Which of 9 crystals with the zinc-blende structure that contain nitrogen has a formation energy of −0.908 eV/atom, within 0.060 eV/atom? To find out, we calculate the formation energy of one candidate after another with r2SCAN in GPAW 26.7.0. Previous calculations have established the volume per atom of each candidate. These values are collected here.

<table>
<tr><th>candidate</th><th>volume per atom (Å³)</th></tr>
<tr><td>GaN</td><td>11.696</td></tr>
<tr><td>VN</td><td>10.760</td></tr>
<tr><td>TaN</td><td>13.245</td></tr>
<tr><td>AlN</td><td>10.487</td></tr>
<tr><td>WN</td><td>12.425</td></tr>
<tr><td>NbN</td><td>13.296</td></tr>
<tr><td>BN</td><td>5.875</td></tr>
<tr><td>InN</td><td>15.581</td></tr>
<tr><td>TiN</td><td>12.032</td></tr>
</table>

In earlier results for crystals with the zinc-blende structure that contain nitrogen, crystals with a larger volume per atom were mostly found to have a higher formation energy. This is taken into account when selecting the next candidate.

For TiN, the first crystal calculated, the result is −1.614 eV/atom.

To bring the value up, we go to a larger volume per atom. The candidate NbN, at 13.296 Å³, gives −0.891 eV/atom.

This is the crystal that was looked for, so the search ends here.